Screening crystals of two elements for a given density

Using HSE06+D3 in VASP 6.6.1, we calculate the density of 15 crystals of two elements one by one until a value of 2.1 g/cm³, within 0.2 g/cm³, is found.

The mean atomic mass, known beforehand for all candidates, is given in the table below.

| candidate | mean atomic mass (u) |
|---|---|
| Bi2Te3 (R3m) | 160.2 |
| Te2C (Pa-3) | 89.1 |
| HfS2 (R-3m) | 80.9 |
| Te2C (P4_2/mnm) | 89.1 |
| SnS2 (P2_1/c) | 60.9 |
| GaS (R-3m) | 50.9 |
| HfSe2 (R-3m) | 112.1 |
| InS (P6_3/mmc) | 73.4 |
| SiS (Cmc2_1) | 30.1 |
| Ga2Se5 (C2/m) | 76.3 |
| SnO (Cmce) | 67.4 |
| InTe (R3m) | 121.2 |
| HgO (C2/c) | 108.3 |
| TiS2 (CdI2 type) | 37.3 |
| GaSe (P-6m2) | 74.3 |

Earlier results for crystals of two elements link a higher mean atomic mass to a higher density in most cases, and the candidates are chosen accordingly.

The calculation begins with HfS2 and yields 5.8 g/cm³. Being above the target, the result calls for a lower mean atomic mass. The next candidate, SiS at 30.1 u, gives 2.2 g/cm³. This crystal meets the target, and no further candidates are examined.